At which pressure does the Fermi velocity of Mo (bcc) reach 8.48 ×10⁵ m/s, within 0.01 ×10⁵ m/s? We answered this with calculations using r2SCAN in the unnamed plane-wave code. Calculations are available only at 0, 2.5, 5, 7.5 and 10 GPa, so the answer is limited to these settings.

The first run, at 5 GPa, gives 8.41 ×10⁵ m/s. That falls short of the target. To learn which way to move, we ran a second calculation at 0 GPa, with a result of 8.28 ×10⁵ m/s. A linear estimate from the last two runs points to about 7.7 GPa. We used 7.5 GPa, as near to this as possible, and found 8.48 ×10⁵ m/s. The result falls within the tolerance, so no further runs are needed. In total the search took three runs.